# TiTeS (single layer): adjusting biaxial strain in its plane to reach a wanted film height

The question is at which biaxial strain in its plane the film height of TiTeS (single layer) reaches 3.01 Å, to within 0.01 Å. We answer it by calculation with r2SCAN in GPAW 26.7.0. It is worth stating the constraint explicitly: the only settings available for runs are 0, +1, +2 and +3 %.

At +1 %, the starting point, the result is 3.04 Å.

The value is above the target. With a single point the direction is not yet known, so a second run follows at 0 %. It gives 3.07 Å.

If we draw a straight line through the last two points, it meets the target near +2.0 %. We take +2 %, the closest setting we have, and obtain 3.01 Å.

This result is within the tolerance, so the search is finished.

It helps to have the runs side by side, so here they are in the order in which they were performed.

| strain (%) | height (Å) |
|---|---|
| 1 | 3.04 |
| 0 | 3.07 |
| 2 | 3.01 |